### Adjusting the biaxial strain in the (001) plane to reach a target band gap in PbTe (rock salt)

Our goal is a band gap of 0.651 eV for PbTe (rock salt), within 0.009 eV, and the setting we can change is the biaxial strain in the (001) plane. We find it by running WC calculations in GPAW. The settings available to us are limited to -2, -1, 0, +1 and +2 %, so the search has to stay within these values.

To start, we run the calculation at 0 %. It gives 0.590 eV. So far the value is too low. To learn which way to move, we need a second point, and we take it at −1 %. The result is 0.538 eV. If we draw a straight line through the last two results, it meets the target at roughly +1.2 %. We take the closest available setting, +1 %, and get 0.625 eV. A straight line through the last two runs reaches the target at about +1.6 %. The nearest setting available is +2 %, and it gives 0.648 eV. Because this is within the tolerance, the search is finished after four runs.